Target: an effective hole mass of 0.458 mₑ, within 0.020 mₑ. Candidates: 12 crystals that contain lead. Method: AM05 in VASP 6.6.1, one candidate per run. All geometries had been optimized with PBEsol before this work. Earlier calculations give the band gap of each candidate:

| candidate | band gap (eV) |
|---|---|
| TlPbI2Br (P4/mmm) | 1.140 |
| TiSnPb2O6 (R3m) | 2.565 |
| CdPbSe2 (Cm) | 1.148 |
| ZrTi2Pb3O9 (Cmmm) | 2.029 |
| Hf2SnPb3O9 (P4/mmm) | 2.423 |
| CdPb2Te3 (C2) | 0.662 |
| TiSnPb2O6 (P4mm) | 2.278 |
| Si4PbC5 (I-4) | 1.842 |
| ZrTiPb2O6 (P4mm) | 1.700 |
| TlPbI2Br (P2_1/m) | 1.721 |
| MgPb2Se2S (Cmc2_1) | 0.994 |
| Ti2SnPb3O9 (Cmmm) | 2.334 |

This trend holds for crystals that contain lead in earlier results: a larger band gap mostly means a larger effective hole mass. It guides the next choice. The search begins with TiSnPb2O6 (P4mm), which gives 0.598 mₑ. This is too high, so a crystal with a smaller band gap is next: ZrTi2Pb3O9, with 2.029 eV. It gives 0.468 mₑ. This is the crystal sought. In total, two runs were made.